The maximum zone-centre phonon frequency without LO shift of LiBeAs (P4/nmm) depends on the biaxial strain in the (100) plane. We seek the setting that gives 556.3 cm⁻¹, within 2.0 cm⁻¹, using calculations with PBEsol in VASP. Runs may be carried out at -3, -1.5, 0, +1.5 and +3 %, and at no other settings.

The calculation at 0 %, our starting point, gives 564.8 cm⁻¹. Because the value is too high and its dependence on the setting is not yet known, a second run follows at -3 %. It gives 586.2 cm⁻¹. A straight line through the last two runs reaches the target at about +1.2 %. The nearest available setting is +1.5 %, which gives 555.3 cm⁻¹. The result is within the tolerance, so the target of 556.3 cm⁻¹ is met and no further runs are needed.

The table that follows records each of the preceding runs, listed in the order in which they were carried out.

\begin{tabular}{lr}
\hline
strain (\%) & max. phonon at Γ, no LO shift (cm⁻¹) \\
\hline
0 & 564.8 \\
-3 & 586.2 \\
1.5 & 555.3 \\
\hline
\end{tabular}